# Strain along [100] under uniaxial stress as a handle on the density of TaNb2AsP2 (Cm)

The task is to find the strain along [100] under uniaxial stress that brings the density of TaNb2AsP2 (Cm) to 8.428 g/cm³, within 0.006 g/cm³, using PET-OMat-S in UPET. Before guessing, remember that the setting can only be -1, 0, +1 and +2 %, because those are the runs we are able to do.

The first run, at +1 %, gives 8.344 g/cm³. We are too low at this point. The physics helps here: stretching a crystal usually lowers its density. So we move to 0 %, and that gives 8.380 g/cm³. A linear estimate from the last two runs points to about -1.3 %. Taking the nearest available setting, -1 %, we get 8.424 g/cm³. Close enough to 8.428 g/cm³, and the search ends after three runs.